Calculations with HSE06@PBE in GPAW locate the strain along [0001] under uniaxial stress at which the band gap of AlGaInN3 (P3m1) comes to 1.35 eV, accepting a deviation of 0.02 eV. The calculations start from structures relaxed with PBEsol. We compute this quantity only at 0, +1.2, +2.4 and +3.6 %.

We start at 0 % and obtain 1.56 eV.

The search starts at one end of the range, where the value turns out too high. The remaining settings all lie on one side, and the run with +2.4 % returns 1.35 eV. The result meets the tolerance, and no further runs are needed.